## Dependence of the transverse strain of Sb2TeSe2 (R-3m) on strain along [0001] under uniaxial stress, with a search for a set value

This section determines the strain along [0001] under uniaxial stress at which the transverse strain of Sb2TeSe2 (R-3m) reaches −0.29 %, within 0.03 %. The answer is obtained from r2SCAN+D4 calculations in VASP. The available runs are restricted to the settings -2, -1, +1 and +2 %.

The search starts at −1 %, where the result is 0.18 %. It is known that a crystal that is stretched in one direction usually shrinks across it. With the present value too high, the appropriate next setting is +1 %, and it gives −0.16 %. A linear estimate from the last two runs places the target near +1.8 %. The closest setting available, +2 %, yields −0.30 %. This lies within the tolerance, and the search is complete after three runs.